The degree of spin polarisation near the Fermi level of 10 crystals of space group Pm is not yet known. One with 16.7 %, within 3.0 %, is wanted. They are calculated one at a time with PBEsol in GPAW 26.7.0.

Earlier calculations give the mean nearest-neighbour distance for each candidate. They are listed below.

```
candidate,mean nearest-neighbour distance (Å)
Co2NiRuGe4,2.362
MnFe3B4,1.961
CoRu3Si2Ge2,2.408
Fe4CoPd,2.430
MnFe4Co3,2.424
Al2Ni2Cu3Ag3,2.542
MnFe2NiB4,1.950
VMnBi2Br2,2.630
ZrIrMo2Si4,2.482
HfVN2F2,1.972
```

Among crystals of space group Pm, those with a larger mean nearest-neighbour distance mostly have a lower degree of spin polarisation near the Fermi level. Earlier results show this. The search uses it.

First comes HfVN2F2, with a degree of spin polarisation near the Fermi level of 100.0 %. The result lies above the target. Next is VMnBi2Br2, with a larger mean nearest-neighbour distance of 2.630 Å. It gives 13.1 %. A straight line through the last two results puts the target at a mean nearest-neighbour distance of about 2.603 Å. Of the candidates left, Al2Ni2Cu3Ag3 is closest, at 2.542 Å. It gives 14.7 %. This is the crystal that was sought. The search ends.